Using VASP with G0W0@PBE, the workflow calculates the band gap of 13 crystals of space group R3 one by one until it finds a value of 6.811 eV, within 0.100 eV. A prior relaxation with LDA provided the crystal structures on which these calculations are based. The following table lists the known mean atomic mass of each candidate.

\begin{tabular}{lr}
\hline
candidate & mean atomic mass (u) \\
\hline
YAl3O6 & 26.6 \\
AlGa3O6 & 33.2 \\
MgZnGe2O6 & 33.1 \\
Sc2AlBiO6 & 42.2 \\
YScAl2O6 & 28.4 \\
NaLiTaVO6 & 35.8 \\
ScAl2GaO6 & 26.5 \\
Li2TaNbO6 & 38.4 \\
ScGaIn2O6 & 44.0 \\
MgZnSn2O6 & 42.3 \\
MgHf2ZnO6 & 54.3 \\
AlGa2InO6 & 37.7 \\
MgZnSi2O6 & 24.2 \\
\hline
\end{tabular}

In earlier results for crystals of space group R3, crystals whose mean atomic mass is higher mostly have a band gap that is smaller, which serves as a guide for the selection.

Beginning with Li2TaNbO6, the workflow obtains a band gap of 5.085 eV.

The result falls short of the target, so the search moves to YScAl2O6, whose mean atomic mass of 28.4 u is lower. It gives 6.816 eV.

This crystal satisfies the target within the tolerance, which ends the search after two runs.